Which of 10 sheets that contain bismuth reaches an ionisation energy of 5.61 eV? A deviation of up to 0.04 eV is accepted. The candidates are calculated one after the other, using PBEsol in VASP 6.6.1. Each crystal structure was first relaxed with PBE. The present values were calculated afterwards. Earlier calculations give the band gap for every candidate. The table lists them.

```json
[
  {"candidate": "BiSb3Te2Se4", "band gap (eV)": 0.76},
  {"candidate": "BiSb3Te6", "band gap (eV)": 0.54},
  {"candidate": "BiSb5Te3Se6", "band gap (eV)": 0.73},
  {"candidate": "Bi2TeSe2", "band gap (eV)": 1.01},
  {"candidate": "Bi4Sb2Te3Se6", "band gap (eV)": 0.82},
  {"candidate": "LiBiCl4", "band gap (eV)": 2.81},
  {"candidate": "GaBi2SbTe6", "band gap (eV)": 0.31},
  {"candidate": "GeSnBi4Te8", "band gap (eV)": 0.62},
  {"candidate": "BiSb3Te2Se2S2", "band gap (eV)": 0.89},
  {"candidate": "BiSbTeSe2", "band gap (eV)": 0.79}
]
```

The choice of candidates relies on earlier results for sheets that contain bismuth. There, the ionisation energy mostly rises with the band gap. Those with a larger band gap mostly have a higher ionisation energy.

The search starts with BiSbTeSe2. The calculated ionisation energy is 5.70 eV.

The value lies above the target. So the next candidate should have a smaller band gap. BiSb5Te3Se6 is chosen, at 0.73 eV. Its result is 5.60 eV.

The condition is fulfilled by this crystal. No further candidates are examined.